Calculations with LDA in CP2K 2026.2 are used to find which of 14 crystals of three elements has an effective electron mass of 0.63 mₑ. Candidates are taken one by one, and a deviation of up to 0.03 mₑ is accepted. Relaxation of the structures was done earlier, using r2SCAN.

Known values of the minimum direct gap, from earlier calculations, are listed for each candidate below.

```json
[
  {"candidate": "CsInCl2", "structure": "Cmcm", "minimum direct gap (eV)": 1.56},
  {"candidate": "Al7Sb3As4", "structure": "R3m", "minimum direct gap (eV)": 0.47},
  {"candidate": "Sc5InN6", "structure": "P-6m2", "minimum direct gap (eV)": 1.36},
  {"candidate": "TiSnO3", "structure": "Amm2", "minimum direct gap (eV)": 1.92},
  {"candidate": "GaBO3", "structure": "R-3c", "minimum direct gap (eV)": 4.07},
  {"candidate": "MnGeO3", "structure": "R-3", "minimum direct gap (eV)": 1.23},
  {"candidate": "Sc4InN5", "structure": "R-3m", "minimum direct gap (eV)": 1.28},
  {"candidate": "GaAlN2", "structure": "Cm", "minimum direct gap (eV)": 2.95},
  {"candidate": "Si8Ge7C", "structure": "C2", "minimum direct gap (eV)": 0.43},
  {"candidate": "CsCuCl2", "structure": "Cmcm", "minimum direct gap (eV)": 1.80},
  {"candidate": "K2SnBr6", "structure": "Fm-3m", "minimum direct gap (eV)": 0.92},
  {"candidate": "InBO3", "structure": "R-3c", "minimum direct gap (eV)": 3.14},
  {"candidate": "GeSn3O8", "structure": "Pmmm", "minimum direct gap (eV)": 0.56},
  {"candidate": "Cd6Te5S", "structure": "P-4m2", "minimum direct gap (eV)": 0.41}
]
```

Among crystals of three elements, a larger minimum direct gap mostly goes with a larger effective electron mass, according to earlier results. The search uses this as a guide. The search starts with Sc5InN6, which gives 0.59 mₑ. Too low. The search moves to a larger minimum direct gap and takes CsCuCl2 (1.80 eV). Its result is 0.33 mₑ. The value for CsCuCl2 moved the wrong way. The rule of thumb based on the minimum direct gap is only a guide, and the search continues. Since the value is too low, GaAlN2 is chosen next for its larger minimum direct gap, 2.95 eV. It gives 0.25 mₑ. The rule of thumb fails for GaAlN2, whose result moved away from the target. The minimum direct gap is only part of the picture. The search goes on. Since the value is too low, GaBO3 is chosen next for its larger minimum direct gap, 4.07 eV. It gives 0.63 mₑ. That settles it: this is the crystal that was looked for.